Find the pressure for which the minimum direct gap of CsCl (CsCl type) is 5.18 eV, to within 0.01 eV. The minimum direct gap comes from PBEsol calculations in VASP 6.6.1. The available settings are 0, 0.5, 1, 1.5 and 2 GPa. There are no runs at any other setting.

At 0 GPa, the result is 5.22 eV.

We started at one end of the settings and landed too high. So the search continues on the only side left, with 0.5 GPa, giving 5.18 eV.

Inside the tolerance. The search finishes after two runs.